Calculations with LDA in GPAW are used to find the biaxial strain in the (0001) plane at which the density of GaBS2 (P-6m2) equals 3.50 g/cm³ within 0.01 g/cm³. The choice is limited to -2.4, -1.2, 0, +1.2 and +2.4 %, since calculations are possible at these settings and at no others.

At 0 %, the first calculation gives 3.64 g/cm³. It is known that stretching a crystal usually lowers its density. Because the current value is too high, the next run used +1.2 % and obtained 3.57 g/cm³. A straight line through the last two runs reaches the target at about +2.4 %. The nearest available setting, +2.4 %, gives 3.50 g/cm³. That result is within the tolerance, and the search stops after three runs.